**Crystals of space group Pmma screened by Debye temperature**

The aim was to find which of 11 crystals of space group Pmma had a Debye temperature of 382.21 K, within 20.00 K. The Debye temperature was calculated with MACE-MPA-0 in MACE, one candidate at a time.

Earlier calculations had already given the mean nearest-neighbour distance of every candidate. These values were as follows.

```
candidate,mean nearest-neighbour distance (Å)
AlMoN2,2.0739
ZrPtGe2,2.6809
Co3PdSiGe,2.3785
TaVB4,1.9384
VWB4,1.9275
MgCd,3.0812
FeCoNi2,2.5037
HfTiGe2,2.6944
PdPt3SiGe,2.5194
AgAu3Sn4,2.8669
Fe3Ni2Pt,2.5415
```

Since earlier results for crystals of space group Pmma had mostly paired a larger mean nearest-neighbour distance with a lower Debye temperature, this relation was used to pick the next candidate.

First, AlMoN2 was calculated, giving 736.34 K.

A result that high called for a larger mean nearest-neighbour distance. The next candidate, Fe3Ni2Pt, with a mean nearest-neighbour distance of 2.5415 Å, gave 391.50 K.

This was the crystal that had been looked for, and the search ended.